# The density of MnAl (CsCl type) as a function of strain along [111] under uniaxial stress

The question is this. At which strain along [111] under uniaxial stress does the density of MnAl (CsCl type) reach 5.449 g/cm³, within 0.004 g/cm³? We answer it with calculations using PBEsol in VASP 6.6.1. The choice is restricted. Runs are possible at -1.5, -0.75, 0, +0.75 and +1.5 %, and not at values in between.

At -1.5 %, the starting point, the value comes out as 5.539 g/cm³.

Here the result is too high. Since stretching a crystal usually lowers its density, we can tell where to look rather than guess. The next run uses 0 %, and it yields 5.495 g/cm³.

Drawing a straight line through the last two results, we expect the target near +1.57 %. We run at +1.5 %, the closest setting available, and obtain 5.449 g/cm³.

That value is near enough to the target, so we stop after three runs.